Which of 8 crystals that contain antimony has a Young's modulus of 57.89 GPa, within 2.00 GPa? The Young's modulus is calculated with MACE-MPA-0 in MACE, one candidate at a time. The following values of formation energy come from earlier calculations on the candidates.

| candidate | formation energy (eV/atom) |
|---|---|
| Au4SiGeSb4 (Amm2) | 0.11 |
| AlGa4BSb6 (Cm) | -0.02 |
| La4BiSbO4 (P4/mmm) | -2.83 |
| GaIn4Sb5 (R3m) | -0.12 |
| Al2Ga3InSb4As2 (C2) | 0.03 |
| CaCd2SbP (P3m1) | -0.49 |
| Fe2SbAsS2 (Pc) | -0.38 |
| In5Au2Sb7 (R3m) | -0.05 |

Earlier results for crystals that contain antimony show that those with a higher formation energy mostly have a lower Young's modulus. This trend guided the choice of candidates.

Al2Ga3InSb4As2 comes first and gives a Young's modulus of 42.74 GPa.

The result falls short of the target. GaIn4Sb5, whose formation energy is lower at -0.12 eV/atom, follows and gives 47.77 GPa.

With the value too low, the next candidate is Fe2SbAsS2, with a lower formation energy (-0.38 eV/atom). It yields 217.97 GPa.

Expected range for the formation energy: -0.38 eV/atom to -0.12 eV/atom, from the results so far and the search rule. Target: 57.89 GPa. No untried candidate falls inside this range. Nearest computed value: 47.77 GPa, for GaIn4Sb5.